## Finding the share of S replaced by Se that gives Cu2AuAsS4 (P-42m) a chosen lattice parameter c

Let us ask at what share of S replaced by Se the lattice parameter c of Cu2AuAsS4 (P-42m) equals 5.6131 Å, allowing a tolerance of 0.0200 Å. The answer comes from calculations with PET-OMat-S, made in UPET. For this question the available settings are 0, 25, 50, 75 and 100 %, and the answer must be drawn from among them.

The first run, at 0 %, gives 5.3583 Å.

The first run used a setting at one end of the available range, and its value came out too low. Only the settings on one side of it therefore remain, and the next is 25 %, which gives 5.4172 Å.

This is closer, but not yet close enough. Going further in the same direction, to 50 %, we obtain 5.5250 Å.

A straight line through the last two runs reaches the target at about 70 %. The nearest setting available is 75 %, which gives 5.6167 Å.

That is within the tolerance, and the search stops here.